### A search among crystals that contain titanium for a chosen formation energy

The task is to identify, from 13 crystals that contain titanium, a crystal whose formation energy equals -0.5686 eV/atom within 0.1000 eV/atom. I proceed candidate by candidate, calculating the formation energy with SevenNet-0 in SevenNet 0.13.0.

The following table summarises the mean nearest-neighbour distance of each candidate, taken from calculations carried out earlier.

| candidate | mean nearest-neighbour distance (Å) |
|---|---|
| Zr2HfTiO8 (Pmm2) | 2.05 |
| TiTaO4 (Cmc2_1) | 1.93 |
| TiSi2O6 (C222) | 1.65 |
| TiNb2Al9 (C2/m) | 2.70 |
| HfTiN (Cmmm) | 2.15 |
| BaCaTi2O6 (I-42m) | 2.12 |
| TiSi2SnO8 (Pmmn) | 1.82 |
| ZrTi3O8 (Immm) | 1.98 |
| Hf2TiSnC2O2 (Pm) | 2.12 |
| Hf2TiSiO8 (I-4m2) | 1.79 |
| ZrHfTiPb3O9 (Cm) | 2.09 |
| ZrTi2SnO8 (Pmm2) | 1.98 |
| HfTiCN (P4/mmm) | 2.22 |

For crystals that contain titanium, previous results indicate that the formation energy is mostly higher when the mean nearest-neighbour distance is larger. This tells me which candidate to take next. The first candidate is ZrTi3O8, with a formation energy of -3.1064 eV/atom. As the value is too low, I went on to HfTiCN, whose mean nearest-neighbour distance of 2.22 Å is larger. The calculation gives -1.4338 eV/atom. This is too low, so I turned to a crystal with a larger mean nearest-neighbour distance: TiNb2Al9, whose mean nearest-neighbour distance is 2.70 Å. It gives -0.4134 eV/atom. The search therefore ends without a match. Taken together with the rule I followed in choosing candidates, the results so far place the wanted crystal at a mean nearest-neighbour distance between 2.22 Å and 2.70 Å, yet none of the candidates I have not tried falls in that interval. The nearest result came from TiNb2Al9, at -0.4134 eV/atom.